The task is to find the biaxial strain in its plane at which CrWSn2S8 (single layer) has a film height of 8.85 Å, to within 0.01 Å. Each run uses PBEsol in SIESTA 5.4.2. Runs can only be done at 0, +1.5, +3 and +4.5 %. Nothing in between is available.

Starting at +3 %, the calculation returns 8.88 Å. The value is above the target. To find the direction, a second run is made at 0 %, giving 9.03 Å.

The value moved away from the target. Turning to the other side, at +4.5 %, gives 8.83 Å. No available setting meets the tolerance. The neighbours +3 % and +4.5 % bracket 8.85 Å, and of these +4.5 % comes closest at 8.83 Å. Linear interpolation puts the target near +3.9 %.